For TiSi2SnO8 (P3), which pressure gives a lattice parameter c of 9.417 Å, within 0.001 Å? We answer this with calculations in Quantum ESPRESSO, using PBEsol. Calculations can be run only at the following settings: 0, 1.5, 3 and 4.5 GPa.

The first run, at 0 GPa, gives 9.424 Å. So far the result is too high. Given that pressure usually shortens the lattice parameters, the setting on the side indicated is 1.5 GPa, and it yields 9.417 Å. That is close enough to the target to count, and the search ends here.